This memo tracks a search through 11 films with (100) faces for a work function of 4.390 eV, within 0.060 eV. Each candidate is run separately with PBEsol in VASP 6.6.1. We already have the mean nearest-neighbour distance of every candidate from earlier calculations. The table sums it up.

<table>
<tr><th>candidate</th><th>crystal structure</th><th>film</th><th>mean nearest-neighbour distance (Å)</th></tr>
<tr><td>SrSi2(100)</td><td>I4_1/amd</td><td>4.4 Å</td><td>2.5553</td></tr>
<tr><td>CoNiSi4(100)</td><td>C2/m</td><td>12.3 Å</td><td>2.2805</td></tr>
<tr><td>LaSbTe(100)</td><td>P4/nmm</td><td>6.5 Å</td><td>3.1129</td></tr>
<tr><td>Al4CuRh(100)</td><td>I422</td><td>9.0 Å</td><td>2.4767</td></tr>
<tr><td>RuAsN(100)</td><td>Pmn2_1</td><td>8.5 Å</td><td>1.9413</td></tr>
<tr><td>Co2SiGe(100)</td><td>P2_1</td><td>13.5 Å</td><td>2.3151</td></tr>
<tr><td>TiNiSi2(100)</td><td>Pmn2_1</td><td>5.7 Å</td><td>2.3930</td></tr>
<tr><td>WMo5(100)</td><td>C2/m</td><td>3.8 Å</td><td>2.4392</td></tr>
<tr><td>ThAu2Si2(100)</td><td>I4/mmm</td><td>8.6 Å</td><td>2.5968</td></tr>
<tr><td>NiAs2(100)</td><td>Pnnm</td><td>11.7 Å</td><td>2.2913</td></tr>
<tr><td>Y2Pd2Pb(100)</td><td>P4/mbm</td><td>7.7 Å</td><td>2.8333</td></tr>
</table>

For films with (100) faces, earlier results point to a trend: as the mean nearest-neighbour distance goes up, the work function mostly goes down. So a larger mean nearest-neighbour distance suggests a smaller work function, and we pick accordingly. For the first candidate, Y2Pd2Pb(100), the work function is 3.279 eV. We fell short, so the next pick has a smaller mean nearest-neighbour distance. That is CoNiSi4(100), with 2.2805 Å, giving 4.929 eV. Linear estimate from the last two results: a mean nearest-neighbour distance of about 2.4611 Å. Among the candidates left, Al4CuRh(100) is closest (2.4767 Å) and gives 4.393 eV. So this is the one, and the search ends here.